**Finding the pressure that gives Al5GaAs3P3 (P3m1) a set lattice parameter c**

Find, with CHGNet 0.3.0 in the chgnet package, the pressure that gives Al5GaAs3P3 (P3m1) a lattice parameter c of 19.5464 Å within 0.0100 Å. The search is restricted to the settings 0, 1, 2 and 4 GPa.

At 0 GPa: 19.5991 Å.

The current value is too high. As pressure usually shortens the lattice parameters, 2 GPa is the setting to try next. It gives 19.4703 Å.

A linear estimate puts the target at about 0.8 GPa, so 1 GPa is next and gives 19.5407 Å.

This matches 19.5464 Å within the tolerance. The search ends after three runs.

The table lists every run above in order of execution.

```
pressure (GPa),c (Å)
0,19.5991
2,19.4703
1,19.5407
```